# Tuning the density of ZrTi2N3 (I4/mmm) by strain along [110] under uniaxial stress

For ZrTi2N3 (I4/mmm), the strain along [110] under uniaxial stress is varied until the density is 6.220 g/cm³ within 0.004 g/cm³. All runs use PBEsol in VASP. No settings other than -2.25, -1.5, -0.75 and 0 % are available for runs.

First run at 0 %: 6.162 g/cm³. So far the result is too low, and because stretching a crystal usually lowers its density, the search moves to −1.5 %: 6.220 g/cm³. This meets the target within the tolerance. The search ends after two runs.